Matching a target band gap within a set of crystals of space group Cmc2_1

Which of 9 crystals of space group Cmc2_1 has a band gap of 1.15 eV, within 0.09 eV? The band gap is calculated with PBE in VASP for one candidate at a time. Before these calculations, all structures had been relaxed with PBEsol. For each candidate the mean atomic mass is known in advance:

| candidate | mean atomic mass (u) |
|---|---|
| Al3Sb2P | 59 |
| Ti2SeN2 | 41 |
| RuMo2N3 | 56 |
| CrMo2N3 | 48 |
| Na2S3 | 28 |
| Si2N2O | 20 |
| Ti2N2O | 28 |
| Rb2Se3 | 82 |
| VMo2N3 | 47 |

Earlier results for crystals of space group Cmc2_1 show that those with a higher mean atomic mass mostly have a smaller band gap. This guides the choice of candidates.

1. The search begins with CrMo2N3, which gives 0.00 eV.
2. Below target. Na2S3, whose mean atomic mass is lower at 28 u, gives 1.21 eV.

This crystal is the one sought. Search complete.